**How the biaxial strain in the (110) plane controls the density of B2PN (I-42d)**

We want to know the biaxial strain in the (110) plane for which the density of B2PN (I-42d) comes to 3.226 g/cm³ within 0.004 g/cm³. Calculations with PBEsol, carried out in VASP 6.6.1, will tell us. The calculations in this exercise can only be run at the following settings: 0, +0.5, +1 and +1.5 %.

A first run at +1 % gives a value of 3.197 g/cm³. Our current result is too low, and we know that stretching a crystal usually lowers its density. This tells us which side of the range to search, and the next run, with +0.5 %, gives 3.225 g/cm³. Since the value now falls within the tolerance, no further runs are needed, and the search finishes after two runs.